Adjusting thickness of a hydrogen-capped film with (110) faces to set the minimum direct gap of C (diamond)

Calculations with HSE06@PBE in GPAW were used to find the thickness of a hydrogen-capped film with (110) faces at which the minimum direct gap of C (diamond) came to 3.03 eV, to within 0.03 eV. The calculations used structures previously relaxed with PBEsol. Runs were available for 3.8, 5, 6.3 and 7.5 Å, and only for these.

Starting at 5 Å, the calculation returned 3.18 eV. The value was above the target. With one run only the direction was unknown, so 3.8 Å was tried next, giving 3.59 eV. The last step went the wrong way, so 6.3 Å, on the other side, was run next. It gave 3.03 eV. With this the target of 3.03 eV was met within the tolerance, and the search stopped.

The table below lists each run described above, in chronological order.

```
thickness (Å),minimum direct gap (eV)
5,3.18
3.8,3.59
6.3,3.03
```